### Matching a set density: survey of crystals that contain gallium

This memo sets out a search among 12 crystals that contain gallium for a density of 5.24 g/cm³ within 0.08 g/cm³, calculating one candidate at a time with PBE+D4 in CP2K 2026.2. Each candidate's mean atomic mass is known in advance, as shown here.

```
candidate          mean atomic mass (u)
GaIn2P3 (P3m1)                       65
Ga4BiSb3 (P-4m2)                    107
GaInSbN (P3m1)                       80
Ga3AsN2 (Imm2)                       52
Ga5In2Sb5N2 (Cm)                     87
Al2GaInSb4 (Pm)                      91
Ga4As2PN (I-4)                       59
AlGa6InN8 (P-42m)                    42
AlGa2InP4 (P-4m2)                    51
GaBAsN (P-6m2)                       42
Ga4As3N (P3m1)                       65
LiGaO2 (P6_3/mmc)                    27
```

The selection draws on earlier results for crystals that contain gallium, in which a higher mean atomic mass has mostly been accompanied by a higher density.

We began with GaInSbN, which gives 6.08 g/cm³. Since the value is too high, the search moves to a lower mean atomic mass and takes Ga4As2PN (59 u), which yields 5.23 g/cm³. The target is met by Ga4As2PN, at 5.23 g/cm³. The search took two runs.